The biaxial strain in the (110) plane is sought at which TiCdCu2S4 (I-42m) has a maximum zone-centre phonon frequency without LO shift of 409.8 cm⁻¹ (tolerance 0.6 cm⁻¹). Runs are done with PET-MAD-S 1.6 in UPET. The available settings are limited to -2.25, -1.5, -0.75 and 0 %, and no runs are possible in between.

Run 1 at 0 %: 398.1 cm⁻¹. With -1.5 %, the next run gives 405.3 cm⁻¹. This follows from the first run, which used the outermost setting and returned a value that was too low, so only one side of the range was left to search. A straight line through the last two runs reaches the target at about -2.44 %. The nearest available setting, -2.25 %, gives 409.7 cm⁻¹. That meets the target of 409.8 cm⁻¹ within the set tolerance, so no further runs are needed.